Crystals that contain indium: screening by elastic constant C44

For 9 crystals that contain indium, the question is which one has an elastic constant C44 of 72.49 GPa within 4.00 GPa. Runs use PBEsol with VASP, one crystal at a time.

Known formation energy of the candidates, from earlier calculations:

| candidate | structure | formation energy (eV/atom) |
|---|---|---|
| InCuSn2 | P4/mmm | 0.1903 |
| InAuO2 | P6_3/mmc | −1.0359 |
| InSn | NiAs type | 0.0737 |
| NaInS2 | R-3m | −0.9096 |
| ScAlIn2N4 | R3m | −0.7089 |
| AgInTe2 | P-4m2 | −0.2145 |
| InPd | CsCl type | −0.5236 |
| InAlN2 | R3m | −0.6541 |
| Y2ScInN4 | I-4m2 | −1.3741 |

In earlier results for crystals that contain indium, those whose formation energy is higher mostly have a lower elastic constant C44. The selection follows this rule, restricted to crystals that contain indium.

1. A first calculation for InSn yields 14.67 GPa.
2. Below target, so a lower formation energy is needed. InAuO2, at −1.0359 eV/atom, gives 16.44 GPa.
3. The next candidate, Y2ScInN4, has a lower formation energy of −1.3741 eV/atom and gives 103.01 GPa.

The search did not find the wanted crystal. Its formation energy should fall between −1.3741 eV/atom and −1.0359 eV/atom, going by the rule followed and the results from three runs. No candidate left untried lies in that interval. The closest result was for Y2ScInN4, with 103.01 GPa.